Calculations with revPBE+D3(BJ) in CP2K 2026.2 are used to find, among 11 crystals of four elements, one with a volume per atom of 30.058 Å³ within 0.400 Å³. Each calculation treats a single candidate.

The table below gives the known mean atomic mass of every candidate.

| candidate | structure | mean atomic mass (u) |
|---|---|---|
| Al3Sb3As4N2 | P3m1 | 64.49 |
| Al2GaAs2P | Imm2 | 50.75 |
| GeSnAsP | Cm | 74.31 |
| Cd2HgTe2Se | I-4m2 | 126.60 |
| CsLiBrCl | P4/nmm | 63.80 |
| CsNaI2O8 | R-3m | 44.81 |
| BiSbTe2Se | R3m | 132.98 |
| Zn4CdSe4S | Imm2 | 72.19 |
| In5Cu3Sn3Sb | Amm2 | 103.55 |
| Cs2InAgCl6 | Fm-3m | 70.12 |
| Ga4InSb3P2 | R3m | 82.09 |

For crystals of four elements, previous calculations indicate that the volume per atom is mostly larger where the mean atomic mass is higher. The candidates are selected on this basis.

Al3Sb3As4N2 is calculated first and gives 21.406 Å³. This is too low, so a crystal with a higher mean atomic mass is taken next: In5Cu3Sn3Sb, with a mean atomic mass of 103.55 u. It gives 23.312 Å³. Too low a result calls for a higher mean atomic mass. The candidate BiSbTe2Se, at 132.98 u, gives 29.984 Å³. The crystal sought has thereby been found, after three runs in total.